### Finding the pressure that gives AlInTe3 (P6_3/mmc) a target lattice parameter c

At which pressure does the lattice parameter c of AlInTe3 (P6_3/mmc) reach 17.2500 Å, within 0.0300 Å? We answer this with PBE calculations in VASP. The available settings are 0, 2, 4 and 6 GPa, and no others can be used for a run.

The starting run at 0 GPa comes out at 17.6581 Å.

The current value is too high, and since pressure usually shortens the lattice parameters, we choose 2 GPa for the next run. It yields 17.4258 Å.

The linear estimate from the two latest results is about 3.5 GPa. The closest setting to that is 4 GPa, which gives 17.2429 Å.

This is close enough to 17.2500 Å, so the search is complete after three runs.